Search over strain along [001] under uniaxial stress for a chosen c-axis product of resistivity and mean free path in Al (fcc)

Aim: find the strain along [001] under uniaxial stress at which Al (fcc) has a c-axis product of resistivity and mean free path of 5.16 ×10⁻¹⁶ Ω m², within 0.02 ×10⁻¹⁶ Ω m². Calculations with vdW-DF in SIESTA. Settings that can be run are limited to -2, -1, +1 and +2 %.

Run 1, at +2 %, gives 4.94 ×10⁻¹⁶ Ω m². The starting setting was the end of the available range, and its value was too low. The search can move in one direction only. Next: −1 %, giving 5.16 ×10⁻¹⁶ Ω m². The target was 5.16 ×10⁻¹⁶ Ω m², and this result is within tolerance. Done.